Among 13 crystals of three elements, we seek one with a volume per atom of 10.617 Å³ (within 1.000 Å³). Candidates are calculated singly, with SevenNet-0 in SevenNet, until one meets this.

For each candidate we already know the mean atomic mass, as listed below.

```
candidate          mean atomic mass (u)
CaAgAs (P-62m)                       74
YTlS2 (R-3m)                         89
CuBiF4 (R-3m)                        58
SnSiO4 (P-3m1)                       35
Cr2WSi6 (C222)                       51
Zr2SeC (P6_3/mmc)                    68
SnPbTe2 (R-3m)                      145
K3LaI6 (Fm-3m)                      102
CrFe2Si (Heusler)                    48
Al3P2N (P3m1)                        26
InCu2Sb (P-6m2)                      91
ZrFeO3 (R3c)                         39
Cs3ZnBr5 (I4/mcm)                    96
```

The choice is guided by earlier results for crystals of three elements, in which those with a higher mean atomic mass mostly have a larger volume per atom as well.

Starting with Cr2WSi6, we obtain a volume per atom of 12.562 Å³.

The result is above the target. We therefore move to a lower mean atomic mass and take CrFe2Si (48 u), which gives 10.823 Å³.

This is the crystal that was sought, so the search stops after two runs.